I wanted to find the pressure at which AgW (CsCl type) has a maximum zone-centre phonon frequency without LO shift of 159.5 cm⁻¹ (tolerance 0.6 cm⁻¹), so I ran GPAW 26.7.0 with PBE at several settings. Runs are possible only at 0, 2, 4 and 8 GPa.

I started at 2 GPa and got 156.3 cm⁻¹. Since the value was too low and one run says nothing about the direction, I checked 0 GPa too and found 152.9 cm⁻¹. A linear estimate from the two latest runs gives about 3.9 GPa. The nearest available setting is 4 GPa, and there the result was 159.5 cm⁻¹. That does it: 4 GPa, with a value of 159.5 cm⁻¹, found in three runs.

Below are all the runs I just described, in the order I made them.

```
pressure (GPa)  max. phonon at Γ, no LO shift (cm⁻¹)
2                                              156.3
0                                              152.9
4                                              159.5
```